The question is: what strain along [0001] under uniaxial stress brings the density of ScInN2 (R-3m) to 6.379 g/cm³, to within 0.009 g/cm³? The calculations use PBEsol in SIESTA. Only the following settings can be used in a run: -1.5, 0, +1.5 and +3 %.

The first run, at 0 %, gives 6.500 g/cm³. At this point the result is too high. It is known that stretching a crystal usually lowers its density. Applying this, the next setting is +1.5 %, and the run gives 6.441 g/cm³. A linear estimate from the last two runs puts the target near +3.1 %. We use the closest available setting, +3 %. It gives 6.381 g/cm³. No further runs are needed, because this value is within the tolerance. In total, the search took three runs.